### Tuning the density of states near the Fermi level of In4Sb2PN (R3m) by biaxial strain in the (0001) plane

Using SIESTA 5.4.2 and LDA, a series of runs was performed on In4Sb2PN (R3m) to locate the biaxial strain in the (0001) plane at which its density of states near the Fermi level equals 0.164 states/eV per atom within 0.004 states/eV per atom. Runs can be carried out at -3, -1.5, 0, +1.5 and +3 % and at no other settings.

Starting at +1.5 %, the calculation returns 0.138 states/eV per atom. The result lies too low, and one run alone does not indicate the direction of change. A second calculation at -1.5 % yields 0.182 states/eV per atom. Fitting a straight line to the two most recent points suggests about -0.3 %. The closest setting that can be used is 0 %, where the result is 0.162 states/eV per atom. This agrees with the target of 0.164 states/eV per atom within the tolerance, and the search ends after three runs.